Target: an ionisation energy of 6.775 eV (within 0.080 eV) among 12 films with (001) faces that contain oxygen. Candidates are calculated one at a time with PBEsol using Quantum ESPRESSO 7.5. The table lists the band gap of every candidate, taken from earlier calculations.

| candidate | crystal structure | film | band gap (eV) |
|---|---|---|---|
| NaBrO3(001) | P2_13 | 10.0 Å | 4.3 |
| MnO2(001) | Pnma | 4.6 Å | 0.5 |
| Mg2ZnO3(001) | C2/m | 5.7 Å | 2.0 |
| LiInO2(001) | I4_1/amd | 4.6 Å | 0.7 |
| Al4SiO8(001) | C2/m | 14.8 Å | 2.6 |
| BeO(001) | P4_2/mnm | 13.4 Å | 5.5 |
| HfGeO4(001) | P2/c | 9.9 Å | 2.6 |
| Ba2SnO4(001) | I4/mmm | 6.6 Å | 2.4 |
| Al2Ga2GeO8(001) | C2/m | 7.6 Å | 1.3 |
| Mg2Cd3O5(001) | – | 12 Å, Mg at the surface | 0.5 |
| ZnWO4(001) | P2/c | 4.9 Å | 3.9 |
| HfO2(001) | – | 8 Å, Hf at the surface | 3.2 |

Earlier results for films with (001) faces that contain oxygen show that those with a larger band gap mostly have a higher ionisation energy. This trend guides the choice of candidates, and it applies only to films with (001) faces that contain oxygen.

Starting with Mg2ZnO3(001), the calculated ionisation energy is 5.811 eV. This is too low, so a crystal with a larger band gap is next: HfO2(001), with 3.2 eV. It gives 5.217 eV. The result for HfO2(001) moved away from the target, against the rule of thumb, so the band gap is not all that counts. The search continues. The next candidate, BeO(001), has a larger band gap of 5.5 eV and gives 7.046 eV. Too high: the search moves to a smaller band gap, choosing NaBrO3(001) (4.3 eV). The result is 6.804 eV. This crystal is the one sought, and the search ends after four runs.